### Setting the mean nearest-neighbour distance of Mg3Al2N4 (C2/c) through the strain along [001] under uniaxial stress

The aim is to find the strain along [001] under uniaxial stress at which Mg3Al2N4 (C2/c) has a mean nearest-neighbour distance of 1.9601 Å, to within 0.0010 Å. Calculations use PET-MAD-S 1.6 in UPET. The available settings are -3, -1.5, 0, +1.5 and +3 %. No other settings can be run.

First run: 0 %, giving 1.9743 Å. The current result is too high. It is known that stretching a crystal usually moves its atoms apart. This points to -1.5 %, which gives 1.9687 Å. A linear estimate from the last two runs puts the target near -3.8 %. We run at -3 %, the closest setting, and get 1.9600 Å. The value 1.9600 Å at -3 % meets the target of 1.9601 Å. This took three runs.